# TiS2 (CdI2 type): finding the biaxial strain in the (0001) plane that gives a chosen mean nearest-neighbour distance

For TiS2 (CdI2 type), the mean nearest-neighbour distance depends on the biaxial strain in the (0001) plane. Runs with PBE+D3(BJ) in GPAW are used to find where it equals 2.3986 Å, within 0.0020 Å. Calculations can be run only at the settings -3, -1.5, 0, +1.5 and +3 %.

Starting at 0 %, we obtain 2.4103 Å.

The current value is too high. Since stretching a crystal usually moves its atoms apart, the setting should move accordingly. The next run uses -1.5 %. Its value is 2.3996 Å. The tolerance is satisfied. The search therefore ends.